The task is to find the strain along [001] under uniaxial stress that brings the Fermi velocity of ReO3 (ReO3 type) to 8.62 ×10⁵ m/s, within 0.01 ×10⁵ m/s. Calculations with PBEsol in VASP answer it. We restrict the search to -1, 0, +1 and +2 %, since the setup allows runs at these settings only.

We start at -1 % and get 8.69 ×10⁵ m/s. At the outermost setting the first run gives a value that is too high. The remaining candidates all lie on one side, and the next run, with +1 %, gives 8.54 ×10⁵ m/s. Drawing a straight line through the last two results, we expect the target at about -0.1 %. The closest setting we can use is 0 %, which gives 8.62 ×10⁵ m/s. This lies within the tolerance, and the search closes after three runs.